# Which of the crystals of space group P6_3/mmc has the wanted density

Question: which of the 14 crystals of space group P6_3/mmc reaches a density of 5.2 g/cm³, within 0.2 g/cm³? It is answered by calculating one candidate at a time with MACE-MPA-0 in MACE 0.3.16.

Already available for every candidate is its mean atomic mass:

```
candidate	mean atomic mass (u)
Ti2AlC	33.68
Pt2Ge	154.26
LiCdSn	79.35
Ru2P3	59.01
Na2MgSn	47.25
Zn2Ag	79.54
Zr2InN	77.82
SrTiO3	36.70
MnNiSi	47.24
Zn4GaInO7	42.93
RbBiTe2	137.41
RbScO2	40.61
Na2O	20.66
La3Al	110.93
```

For crystals of space group P6_3/mmc, earlier results suggest that a higher mean atomic mass mostly comes with a higher density. The candidates are picked with this in mind.

For MnNiSi, the first candidate, the calculation gives 6.8 g/cm³.

To bring the value down, Ti2AlC is taken next, since its mean atomic mass is lower (33.68 u). The result is 4.0 g/cm³.

By a linear estimate from the last two results, the target lies at a mean atomic mass near 39.49 u. Closest among the rest is RbScO2, at 40.61 u, which gives 4.0 g/cm³.

Too low. Next is Zn4GaInO7, chosen for its higher mean atomic mass of 42.93 u, and it gives 5.8 g/cm³.

Answer: none of the remaining candidates. To reach the target of 5.2 g/cm³, the wanted crystal would need a mean atomic mass from 40.61 u to 42.93 u, judging by the results so far and the rule used in the search. No untried candidate lies in that range. The nearest result came from Zn4GaInO7, at 5.8 g/cm³.